Which of these 15 crystals of three elements has a band gap of 6.194 eV, within 0.200 eV? To find out, we calculate the band gap candidate by candidate, with G0W0@PBE in VASP 6.6.1. The crystal structures used here had been relaxed beforehand with LDA.

Below, the candidates are listed with their mean atomic mass, which we know beforehand.

```
candidate	mean atomic mass (u)
AlBP2 (P-4m2)	25
AlIn3As4 (Cm)	84
NaNbO3 (P4/mbm)	33
NaBr2F (P4/mmm)	50
AlInO3 (R32)	38
ScAlO3 (R-3)	24
ScTaO4 (P-4m2)	48
MgSnO3 (R-3)	38
MgSiN2 (R3m)	20
Al3BN4 (P3m1)	18
Ga2InN3 (P3m1)	49
Al3As2P (I-4m2)	44
InAlN2 (P-6m2)	42
GaIn2P3 (Imm2)	65
In3BN4 (P3m1)	51
```

Among crystals of three elements, a higher mean atomic mass has mostly gone together with a smaller band gap in earlier results. This helps us decide which candidate to try next. For AlBP2, the first crystal we calculate, the band gap is 1.295 eV. That lies below the target, so we look for a lower mean atomic mass. The choice is Al3BN4, whose mean atomic mass is 18 u, and the result is 6.059 eV. This crystal is the one we were looking for, so the search ends here.